We search 11 crystals that contain aluminium for one with a band gap of 1.8 eV within 0.1 eV, calculating the band gap with PBEsol in VASP 6.6.1 for one candidate at a time. Earlier calculations report the formation energy of all candidates, and the table below summarises these values.

```
candidate     structure  formation energy (eV/atom)
AlFe3Ni3Sb         Amm2                     −0.1472
Al2GaN3           I-4m2                     −1.2038
Sc4AlGaN6        P4/nmm                     −1.5711
AlGa4InAs3P3         P1                     −0.3329
Al5InSb6           P31m                     −0.0983
AlIn2P3           P-3m1                     −0.1196
AlIn3N4           Pm-3m                     −0.0698
ScAl              Fd-3m                     −0.0804
Li4AlAgAu2         R-3m                     −0.3687
Lu2ScAlO6           R-3                     −3.4422
AlSb3As3P            Pm                     −0.0042
```

Among crystals that contain aluminium, a higher formation energy mostly goes with a smaller band gap in earlier results. We use this trend to choose the next candidate.

1. The search begins with AlIn2P3, which yields 0.0 eV.
2. Being below the target, this points to a crystal with a lower formation energy, and Sc4AlGaN6, at −1.5711 eV/atom, yields 0.2 eV.
3. Since the result is too low, the next candidate has a lower formation energy. For Lu2ScAlO6 (−3.4422 eV/atom), we obtain 4.2 eV.

Search terminated without result. From the results so far and the search rule, the sought crystal should have a formation energy between −3.4422 eV/atom and −1.5711 eV/atom. None of the untried candidates falls in this interval. Closest value obtained: 0.2 eV, for Sc4AlGaN6.